Screening crystals that contain sulfur for a target mean nearest-neighbour distance

The task is to find, among 12 crystals that contain sulfur, a crystal with a mean nearest-neighbour distance of 2.16 Å, within 0.03 Å. Candidates are calculated one at a time with PET-OMAD-S in UPET 0.3.1.

Each candidate is listed below with its mean atomic mass, which is already known.

```json
[
  {"candidate": "Au2S", "structure": "Pn-3m", "mean atomic mass (u)": 142},
  {"candidate": "Pb2SeS", "structure": "Fd-3m", "mean atomic mass (u)": 131},
  {"candidate": "Mg4Te2SeS", "structure": "Amm2", "mean atomic mass (u)": 58},
  {"candidate": "Sr2CuWS6", "structure": "Fm-3m", "mean atomic mass (u)": 61},
  {"candidate": "BaHf2W2S6", "structure": "P4/mmm", "mean atomic mass (u)": 96},
  {"candidate": "Lu2SeS", "structure": "P4/mmm", "mean atomic mass (u)": 115},
  {"candidate": "Sn3SeS2", "structure": "Immm", "mean atomic mass (u)": 83},
  {"candidate": "CuS2", "structure": "Pa-3", "mean atomic mass (u)": 43},
  {"candidate": "FeSeS", "structure": "Pmn2_1", "mean atomic mass (u)": 56},
  {"candidate": "ZnCd3S4", "structure": "Cm", "mean atomic mass (u)": 66},
  {"candidate": "Zn6TeSe3S2", "structure": "C2", "mean atomic mass (u)": 68},
  {"candidate": "Cu2SnS3", "structure": "Cc", "mean atomic mass (u)": 57}
]
```

In earlier results for crystals that contain sulfur, the mean nearest-neighbour distance is mostly larger when the mean atomic mass is higher. This relation is used to select the next candidate. First, BaHf2W2S6 is calculated. Its mean nearest-neighbour distance is 2.51 Å. With the result too high, the search turns to a lower mean atomic mass. FeSeS, with 56 u, gives 2.24 Å. From a straight line through the last two results, the target corresponds to a mean atomic mass of about 44 u. The nearest candidate left is CuS2, with 43 u. It gives 2.16 Å. CuS2 meets the target with 2.16 Å, after three runs.